In this exercise we ask at which biaxial strain in the (0001) plane the minimum direct gap of WS2 (P6_3/mmc) reaches 2.204 eV, within 0.030 eV. We answer it with PBE+D3(BJ) calculations in VASP. The available settings are limited to -2.4, -1.2, 0, +1.2 and +2.4 %.

Run one is at +2.4 % and yields 1.535 eV. We began at one end of the range and got a value below the target. The search can only continue in one direction now. Trying 0 % gives 1.835 eV. A straight line through the last two runs reaches the target at about −3.0 %. The nearest available setting is −2.4 %, and it gives 2.201 eV. The result falls within the tolerance, so the search is finished after three runs.